Finding a target maximum gap near the Fermi level within sulfur-doped crystals that contain chlorine

I look among 13 sulfur-doped crystals that contain chlorine for one with a maximum gap near the Fermi level of 2.63 eV within 0.10 eV, calculating each candidate in turn with PBEsol in GPAW 26.7.0.

I list below the change in volume per atom of each candidate, as known from earlier calculations.

| candidate | crystal structure | defect | change in volume (%) |
|---|---|---|---|
| CuCl | zinc blende | S-doped, cell of 32 atoms | -0.09 |
| K3BaSe2Cl | P4/mmm | S-doped, cell of 28 atoms | -0.20 |
| SrClF | P4/nmm | S-doped, cell of 24 atoms | 0.68 |
| Sr2H2BrCl | P4mm | S-doped, cell of 24 atoms | 0.07 |
| Cs2LiInCl4 | P4mm | S-doped, cell of 32 atoms | -0.14 |
| Li2BrCl | Imma | S-doped, cell of 32 atoms | -0.85 |
| CsICl2 | R-3m | S-doped, cell of 32 atoms | -1.44 |
| Rb2ICl | P4/mmm | S-doped, cell of 32 atoms | 0.12 |
| Cs3Sb2Cl9 | P321 | S-doped, cell of 28 atoms | -1.84 |
| Ca2AsCl | P3m1 | S-doped, cell of 36 atoms | -0.70 |
| LiCl | rock salt | S-doped, cell of 54 atoms | 0.20 |
| Cs2BrCl | P4/mmm | S-doped, +1.2% biaxial strain in the (001) plane, cell of 32 atoms | 0.11 |
| CsCl | rock salt | S-doped, cell of 32 atoms | 0.21 |

Among sulfur-doped crystals that contain chlorine, those with a larger change in volume per atom have mostly shown a larger maximum gap near the Fermi level in earlier results. I relied on this when selecting candidates.

The first candidate is S-doped SrClF, with a maximum gap near the Fermi level of 4.18 eV. That is too high, so I take a crystal with a smaller change in volume per atom next: S-doped Cs2LiInCl4, with -0.14 %. It gives 2.65 eV. This is the crystal I was looking for.